Screening crystals of four elements for a specified band gap

Out of 15 crystals of four elements, the search looks for one with a band gap of 5.8 eV ± 0.2 eV. Each candidate is calculated in turn with PBEsol0 in VASP. All calculations start from structures previously relaxed with PBEsol.

The mean atomic mass of each candidate is already known and is listed below.

| candidate | structure | mean atomic mass (u) |
|---|---|---|
| Li2TaNbO6 | R3 | 38.37 |
| TaVCdO6 | P-1 | 48.92 |
| Cs2YAsSe | P-6m2 | 101.72 |
| YScTa2O8 | P2 | 51.98 |
| Al2GaIn3Sb6 | P-4m2 | 99.89 |
| AuAsP2O7 | C2 | 40.53 |
| Sb4SeS3I4 | Pm | 97.48 |
| Cd3HgTe3Se | R3m | 124.95 |
| MgAgHBr2 | P2/m | 58.60 |
| MgCuHBr2 | P2/m | 49.73 |
| InCu3Rh2O6 | C2/m | 50.61 |
| Sr6TeCN2 | P4/mmm | 69.33 |
| KCrSb2S7 | C2 | 50.82 |
| Al3GaAsP3 | Amm2 | 39.81 |
| AgBiSCl2 | Cmcm | 83.96 |

The search draws on a tendency seen in earlier results for crystals of four elements, where those with a higher mean atomic mass mostly have a smaller band gap. The search starts with Sb4SeS3I4, which gives 2.4 eV. Since the result is below target, AuAsP2O7 is chosen for its lower mean atomic mass of 40.53 u. It gives 4.4 eV. Too low, so the search moves to a lower mean atomic mass. Li2TaNbO6, with 38.37 u, gives 5.7 eV. The search therefore ends with this crystal, having required three runs in total.